Setting the minimum direct gap of ZrHf3O8 (P-42m) by varying the biaxial strain in the (001) plane

Which biaxial strain in the (001) plane gives ZrHf3O8 (P-42m) a minimum direct gap of 6.372 eV, within 0.020 eV? We address this with HSE06@PBE calculations in GPAW 26.7.0. Before computing these properties, we relaxed each structure with PBE. Calculations are available only at 0, +0.8, +1.6 and +2.4 %.

The initial setting is 0 %. It yields 6.451 eV. The opening run, at an extreme setting, returns too high a value. This leaves settings on one side only. With +0.8 %, the result is 6.368 eV.

With this result inside the tolerance, the search stops. The exact value 6.372 eV corresponds to roughly +0.761 %, by interpolation between the runs.